Goal: find the biaxial strain in the (10-10) plane that brings the mean nearest-neighbour distance of Al2O3 (R-3c) to 1.8737 Å within 0.0020 Å, using PBE calculations in VASP 6.6.1. Runs are available only at -2.4, -1.6, -0.8 and 0 %.

At -1.6 % the result is 1.8517 Å.
The value so far is too low. Since stretching a crystal usually moves its atoms apart, I moved to 0 %, which gave 1.8737 Å.
That meets the target within tolerance. I ended the search after two runs.